# Searching crystals of the CdI2 type for a given formation energy

Which of 9 crystals of the CdI2 type has a formation energy of -0.505 eV/atom, within 0.030 eV/atom? I worked through them one at a time with rev-vdW-DF2 calculations in VASP 6.6.1.

The mean atomic mass is already known for every candidate, as listed below.

\begin{tabular}{lr}
\hline
candidate & mean atomic mass (u) \\
\hline
TaSe2 & 113.0 \\
CrS2 & 38.7 \\
MnCl2 & 41.9 \\
PtO2 & 75.7 \\
MgCl2 & 31.7 \\
PtTe2 & 150.1 \\
FeI2 & 103.2 \\
ReTe2 & 147.1 \\
FeCl2 & 42.2 \\
\hline
\end{tabular}

Among crystals of the CdI2 type, a higher mean atomic mass has mostly gone with a higher formation energy in earlier results. I relied on that when picking candidates.

I started with MnCl2, which gives -1.166 eV/atom. The value is too low, so PtO2 is tried next for its higher mean atomic mass of 75.7 u. It gives -0.604 eV/atom. That is too low. The next candidate has a higher mean atomic mass. It is FeI2, at 103.2 u, and it gives -0.363 eV/atom. So the search ends without a result this time. Given what I've computed and the rule I followed, a mean atomic mass between 75.7 u and 103.2 u is what I'd need, but there's no untried candidate left in that range. The value that came closest was that of PtO2, -0.604 eV/atom, and that was after three runs.